## Pressure needed to reach a target mean nearest-neighbour distance in P3N5 (Imm2)

We look for the pressure at which the mean nearest-neighbour distance of P3N5 (Imm2) equals 1.6622 Å, allowing a tolerance of 0.0009 Å. The answer comes from calculations with PBEsol in VASP. Calculations are available only at the following settings: 0, 4, 8 and 16 GPa.

We begin at 0 GPa, where the calculation gives 1.6671 Å. Because pressure usually brings the atoms closer together, a result that is too high tells us which side to search on. The next run uses 8 GPa and gives 1.6574 Å. A linear estimate from the last two results puts the target near 4.0 GPa. We run the closest available setting, 4 GPa, and obtain 1.6617 Å. This is close enough to 1.6622 Å to stop, after three runs in total.